The goal is a mean nearest-neighbour distance of 1.80 Å, within 0.02 Å. We test 10 crystals that contain gold one by one, using PBE in Quantum ESPRESSO. The known mean atomic masses of the candidates are as follows.

| candidate | mean atomic mass (u) |
|---|---|
| V2AuRuO7 (C2) | 46.54 |
| CsNaAu2 (P4/mmm) | 137.46 |
| ScAuGe (P6_3mc) | 104.85 |
| AuSnTeSe (R3m) | 130.56 |
| AuHg2PtGe2 (R-3m) | 156.41 |
| GaAuSe2 (P3m1) | 106.16 |
| InAu2Sb (P-6m2) | 157.63 |
| SrZrAu2Se4 (Imm2) | 111.08 |
| ScAu2 (I4/mmm) | 146.30 |
| GaAg3Au3Sb (R3m) | 138.25 |

Among crystals that contain gold, those with a higher mean atomic mass mostly have a larger mean nearest-neighbour distance, according to earlier results. The search uses this trend. We start with GaAuSe2. It gives 2.51 Å. This is too high, so a crystal with a lower mean atomic mass is next: V2AuRuO7, with 46.54 u. It gives 1.80 Å. This crystal is the one sought, and the search stops.